The effective hole mass of crystals that contain silicon: a search for a target value

Out of 14 crystals that contain silicon, we look for a crystal whose effective hole mass comes to 1.040 mₑ, allowing 0.060 mₑ. Its effective hole mass is computed candidate by candidate with PBE in SIESTA 5.4.2. It should be kept in mind that the geometries come from a prior relaxation with PBEsol.

The table below lists, for each candidate, the band gap obtained in earlier calculations.

| candidate | structure | band gap (eV) |
|---|---|---|
| SiGe3O8 | C2/m | 2.0 |
| SiGeO4 | C222_1 | 4.1 |
| Mg4SiGeSn2N8 | P1 | 2.2 |
| Mg4Si2GeSnN8 | P1 | 2.8 |
| SrSiGePbO6 | Pmmm | 0.3 |
| Si2Ge3Sn | Imm2 | 0.4 |
| ZrSi7C8 | P3m1 | 0.9 |
| Mg2SiSnN4 | I-4 | 2.3 |
| Si7GeC8 | P3m1 | 2.0 |
| HfSi2GeO8 | P3m1 | 4.1 |
| ZrHf2Si3N8 | P1 | 2.6 |
| Si7Ge8Sn | Pm | 0.3 |
| Si5Ge6Sn | P-4m2 | 0.4 |
| HfSi2SnO8 | Pmmm | 1.9 |

In earlier results for crystals that contain silicon, a larger band gap has mostly been accompanied by a larger effective hole mass. We use this trend to decide which of the candidates to examine. Taking SiGe3O8 first, we obtain 1.285 mₑ. Being above the target, the result points toward a smaller band gap, so we calculate HfSi2SnO8 (1.9 eV) and find 1.565 mₑ. With HfSi2SnO8, the value moved away from the target rather than toward it. This shows that the band gap is not the only factor, and the search goes on. Because the last value is too high, the next candidate should have a smaller band gap. ZrSi7C8, at 0.9 eV, is chosen and yields 1.068 mₑ. With that, the search is over, since this crystal matches the target within the tolerance after three runs.